For Fe2Ni5Cu (Pmmm), a volume per atom of 11.33 Å³ is targeted, with a tolerance of 0.01 Å³. The biaxial strain in the (001) plane is varied, and each setting is calculated with PBE in the unnamed code. The available runs cover the settings -0.5, 0, +0.5 and +1 %. No other setting can be run.

The initial setting is -0.5 %. It gives 11.23 Å³. The value obtained so far was too low. It is known that stretching a crystal usually gives it more volume. The next run therefore used +0.5 %, on the side this points to. It gave 11.32 Å³. This value is within the tolerance. The search ends after two runs.